I wanted to find the biaxial strain in the (001) plane at which Ga2In2Te3Se (Fmm2) has a density of 5.84 g/cm³ (tolerance 0.01 g/cm³), so I ran GPAW with PBE at several settings. Of all the settings, only -1.2, 0, +1.2 and +2.4 % are open to me for runs.

At +2.4 %, the first result was 5.55 g/cm³. The value so far was too low. Since stretching a crystal usually lowers its density, I knew which side to go to, and the next run at 0 % gave 5.74 g/cm³. The last two runs, joined by a straight line, point to about −1.3 %. I went with −1.2 %, the closest I could do, which gave 5.84 g/cm³. Close enough to the target, so I stopped here.